### Adjusting pressure to reach a given lattice parameter b in HfWO5 (Pmma)

At which pressure does HfWO5 (Pmma) have a lattice parameter b of 3.771 Å, within 0.002 Å? This is determined with WC calculations in SIESTA. The answer must come from runs at 0, 2.5, 5 and 10 GPa, since these are the only settings that can be computed.

The first run, at 2.5 GPa, gives 3.805 Å.

Pressure usually shortens the lattice parameters. As the value is too high, 5 GPa is the next setting to try. It gives 3.793 Å.

A straight-line estimate gives about 9.6 GPa. The nearest setting, 10 GPa, yields 3.771 Å.

That meets the target within the tolerance. The search stops here after three runs.